Searching over the strain along the line at right angles to a shortest lattice vector under uniaxial stress for a wanted mean nearest-neighbour distance in BiSb3Te5Se (single layer)

At which strain along the line at right angles to a shortest lattice vector under uniaxial stress does the mean nearest-neighbour distance of BiSb3Te5Se (single layer) reach 2.9329 Å, within 0.0010 Å? Calculations with r2SCAN in VASP should answer this. Only a fixed set of settings can be run here: 0, +1, +2 and +4 %.

The first run, at 0 %, gives 2.9365 Å.

We started at the end of the range, and the result came out too high. That leaves settings on one side only. Next is +2 %, which gives 2.9327 Å.

This meets the target, and we stop.

An interpolation between the runs suggests that 2.9329 Å is hit exactly at about +1.89 %.